At what share of Al replaced by Ga does Al2O3 (R-3c) arrive at a lattice parameter c of 13.119 Å, give or take 0.030 Å? The search below answers this with SevenNet-l3i5 calculations in SevenNet. Runs are available at 0, 25, 50, 75 and 100 % and at no other settings.

Starting at 75 %, the calculation returns 13.486 Å. Too high, then. With just one result there is no telling which way to turn, so the search tries 25 % next and obtains 13.240 Å. A linear estimate from the last two runs points to roughly 0 %, so the next run uses the nearest available setting, 0 %, and yields 13.120 Å. With that, the target of 13.119 Å is met within the tolerance, and three runs turned out to be enough.